We have 9 crystals that contain sulfur and want one whose minimum direct gap is 1.1 eV, give or take 0.1 eV. The minimum direct gap is calculated with GPAW at the RPBE level, one crystal at a time. These calculations start from crystal structures that had been relaxed with another method, namely PBEsol. Before we start, here is the mean atomic mass of each candidate, which is known in advance.

```
candidate,mean atomic mass (u)
CsCSN (Pnma),48
ZnCd3Se2S2 (P3m1),78
Na2S (Pnma),26
MgS (zinc blende),28
Mg2Pb4TeSe4S (Amm2),113
ZnCdHg4S6 (Cm),98
CaLiAgS2 (I-4m2),44
ZnS (P6_3mc),49
PbS (rock salt),120
```

Earlier results for crystals that contain sulfur show that those with a higher mean atomic mass mostly have a smaller minimum direct gap. We use this to guide our choice.

The search starts with PbS, for which we obtain 0.3 eV. We are below the target, so we go to ZnCdHg4S6, whose mean atomic mass is lower at 98 u. This gives 0.3 eV. The result is below the target, so the next candidate should have a lower mean atomic mass. We choose ZnCd3Se2S2, with 78 u, and get 0.9 eV. That falls short of the target, so we choose a candidate with a lower mean atomic mass, namely ZnS at 49 u. The calculation gives 2.4 eV. Let us take stock after four runs. The results and the rule we followed both point to mean atomic mass between 49 u and 78 u for the crystal we are looking for. Unfortunately, no untried candidate lies in that window, and so we stop. For the record, ZnCd3Se2S2 came closest, with 0.9 eV.